Search among crystals of the CsCl type that contain ruthenium for a given lattice parameter a

Which of these 12 crystals of the CsCl type that contain ruthenium reaches a lattice parameter a of 3.101 Å within 0.010 Å? Running them in turn with PET-OMAD-S in UPET. Table of candidates with their known mean atomic mass:

| candidate | mean atomic mass (u) |
|---|---|
| HfRu | 139.8 |
| TiRu | 74.5 |
| PtRu | 148.1 |
| ZrRu | 96.1 |
| GaRu | 85.4 |
| LuRu | 138.0 |
| RuGe | 86.8 |
| VRu | 76.0 |
| AlRu | 64.0 |
| CuRu | 82.3 |
| AgRu | 104.5 |
| ScRu | 73.0 |

Among crystals of the CsCl type that contain ruthenium, earlier results link a higher mean atomic mass to a larger lattice parameter a in most cases. The choice follows this.

Run 1 is GaRu. Its lattice parameter a comes out at 2.988 Å.

Too low a result points to a higher mean atomic mass, and AgRu, at 104.5 u, is calculated next, yielding 3.098 Å.

This crystal is the one we wanted. Search done after two runs.